# Screening crystals of four elements for a chosen effective electron mass

We now ask which of 9 crystals of four elements has an effective electron mass of 0.277 mₑ, within 0.020 mₑ, calculating the effective electron mass for one candidate at a time with PBE in CP2K. All crystal structures had first been relaxed with PBEsol, and the calculations were then carried out on those structures. Before starting, we list the band gap of each candidate, which is known from earlier calculations.

```
candidate           band gap (eV)
KLiTa2O6 (Pmm2)              2.17
LaMgScO4 (I4mm)              2.74
ScAl2InN4 (P4/mmm)           0.40
Al4InSb2As3 (R3m)            0.46
Sr2CrHgS4 (P4/mmm)           0.57
KLiTa2O6 (R32)               2.59
Hf2SiSnO8 (I-4m2)            3.62
LuScTa2O8 (P2)               4.12
AlGaSbP (Pm)                 0.38
```

Earlier results for crystals of four elements show that those with a larger band gap mostly have a larger effective electron mass, and this guides our choice among the candidates.

1. Beginning with Sr2CrHgS4, we find an effective electron mass of 0.513 mₑ.
2. Since the result is too high, ScAl2InN4 comes next. Its band gap of 0.40 eV is smaller. The calculation gives 0.288 mₑ.

Since this is within the tolerance of the target, this crystal is the one we were looking for.